Which of 9 crystals that contain sulfur has a band gap of 1.28 eV, to within 0.10 eV? We calculate the band gap one candidate at a time with WC in Quantum ESPRESSO. We took the structures as relaxed with PBE and did not relax them again. The mean atomic mass is already known for every candidate and is listed below.

| candidate | mean atomic mass (u) |
|---|---|
| MgCd3Se2S2 (Cmm2) | 72.9 |
| Zn5SeS4 (R3m) | 53.4 |
| MgCd3S4 (P-43m) | 61.2 |
| CdSO4 (Pmn2_1) | 34.7 |
| NaS2N (Imm2) | 25.3 |
| MgPb2S3 (P-3m1) | 89.1 |
| Cd7SeS6 (R3m) | 75.6 |
| CuAgS (Cmcm) | 67.8 |
| Li6S2ICl (P4/mmm) | 26.8 |

Among crystals that contain sulfur, a higher mean atomic mass has in earlier results mostly gone with a smaller band gap, and we use this to pick the next candidate. The first candidate is MgPb2S3, and its band gap comes out as 0.20 eV. That falls short. A crystal with a lower mean atomic mass is next, namely CuAgS at 67.8 u, giving 0.19 eV. The result for CuAgS moved away from the target, against the rule of thumb. So the mean atomic mass is not all that counts. We continue the search. Since the value is too low, we move to CdSO4, which has a lower mean atomic mass (34.7 u). The result is 2.93 eV. Linear estimation from the last two results points to a mean atomic mass of about 54.6 u. Next is Zn5SeS4, closest at 53.4 u, giving 1.28 eV. This crystal is the one we were looking for.